Searching crystals of two elements for a wanted volume per atom

Our aim was to find a candidate among 9 crystals of two elements with a volume per atom within 0.9 Å³ of 10.1 Å³. The calculations were done one crystal at a time in SevenNet with SevenNet-l3i5+D3(BJ). We already have the mean atomic mass for all candidates. It is given in the following table.

```
candidate  structure  mean atomic mass (u)
Al2O3           Ia-3                    20
SiC              R3m                    20
HgF           I4/mmm                   110
SnS2           I-42d                    61
NaF        rock salt                    21
InSe           P-6m2                    97
SiI3            C2/m                   102
Sb2Te3          Pnma                   125
H2O           Cmc2_1                     6
```

To pick candidates, we used a trend from earlier results for crystals of two elements. There, a higher mean atomic mass mostly comes with a larger volume per atom.

First we calculated NaF: 12.4 Å³. This is higher than we want, so we went to H2O, whose mean atomic mass of 6 u is lower. We get 9.6 Å³. So the answer is H2O, with a value of 9.6 Å³. Getting there took two runs.